For Mg4TiSnO8 (F-43m), the aim is a minimum direct gap of 3.10 eV, within 0.01 eV. The shear strain between [110] and [001] is varied, and each setting is calculated with PW91 in GPAW. The geometries used here come from an earlier relaxation with r2SCAN. No settings other than 0, +1.5, +3 and +4.5 % can be run.

The first setting tried is +4.5 %. It gives 2.92 eV. The first run used an extreme setting, and its value was too low. Only settings on one side therefore remain. The next run uses +1.5 %. It gives 3.04 eV. Drawing a straight line through the two latest points places the target near 0.0 %. The run is made at 0 %, the nearest available setting, and gives 3.10 eV. This lies within the tolerance of the target, and the search ends.